The task: find one of 11 crystals that contain lead whose minimum direct gap is 1.592 eV, within 0.040 eV. We calculate candidates one by one with optB88-vdW in CP2K.

For all candidates the mean atomic mass is known in advance. Here it is:

| candidate | mean atomic mass (u) |
|---|---|
| ZnPbTe2 (P-6m2) | 131.9 |
| Ge4PbTe2Se3 (R3m) | 99.0 |
| ZnPbS2 (P3m1) | 84.2 |
| Pb2SeS (P4/mmm) | 131.4 |
| ZnPbTe2 (P3m1) | 131.9 |
| YPbAsI2 (P-6m2) | 125.0 |
| Zn3PbTe4 (P3m1) | 114.2 |
| ZnPbSe2 (P3m1) | 107.6 |
| ZnPbS2 (R3m) | 84.2 |
| Pb4Te2SeS (P2/m) | 149.4 |
| CaPbTe2 (P4/mmm) | 125.6 |

For crystals that contain lead, earlier results link the two properties: when the mean atomic mass is higher, the minimum direct gap is mostly smaller. We choose candidates with this in mind.

First we calculate YPbAsI2. We get 0.746 eV. The result lies below the target. The next candidate needs a lower mean atomic mass. We take ZnPbS2 (R3m) (84.2 u) and get 1.625 eV. That matches the target of 1.592 eV, and we stop here after two runs.